## Among crystals that contain titanium, a crystal with the right maximum zone-centre phonon frequency without LO shift

One of 13 crystals that contain titanium is wanted with a maximum zone-centre phonon frequency without LO shift of 545.9 cm⁻¹, within 20.0 cm⁻¹. Candidates are calculated one at a time with PET-MAD-S 1.6, using UPET.

The following table gives the known mean atomic mass for every candidate.

```
candidate           structure  mean atomic mass (u)
TiRu2W                 P4/mmm                108.46
Ti2TaNbN4                Cmmm                 53.20
TiNbSi2                P4/mmm                 49.24
Na2TiCrO6              P4/mmm                 24.18
TiMoN2                   Pnnm                 42.96
TiTaS2                   Imm2                 73.23
Mg4TiN4                 P-43m                 22.35
ZrTiN2                  P-6m2                 41.78
TiAl2Rh                 P-6m2                 51.19
PbTiO3       cubic perovskite                 60.61
Ti3Nb3Ga2                Pmm2                 70.22
Ti3PtSi4               P2_1/m                 56.38
ZrTi3Si2Ge2              Pmmm                 54.53
```

Past results for crystals that contain titanium suggest that a higher mean atomic mass mostly comes with a lower maximum zone-centre phonon frequency without LO shift. The search leans on that tendency when picking candidates. The first candidate is PbTiO3, and its maximum zone-centre phonon frequency without LO shift comes out at 478.8 cm⁻¹. Since the value is below the target, the search moves to a crystal with a lower mean atomic mass, namely TiNbSi2 (49.24 u), which gives 400.8 cm⁻¹. Contrary to the rule of thumb, TiNbSi2 lands further from the target, a reminder that the mean atomic mass does not tell the whole story. The search continues from here. Being too low, the result points towards a lower mean atomic mass, so Na2TiCrO6 is tried next. Its mean atomic mass is 24.18 u, and it yields 743.1 cm⁻¹. Following a straight line through the last two points leads to a mean atomic mass of about 38.62 u. The best match left is ZrTiN2, with 41.78 u, and the calculation returns 676.1 cm⁻¹. That is too high, so the next candidate should have a higher mean atomic mass: TiMoN2, with 42.96 u. It gives 541.3 cm⁻¹. This result is close enough to the target of 545.9 cm⁻¹, which makes this crystal the one sought.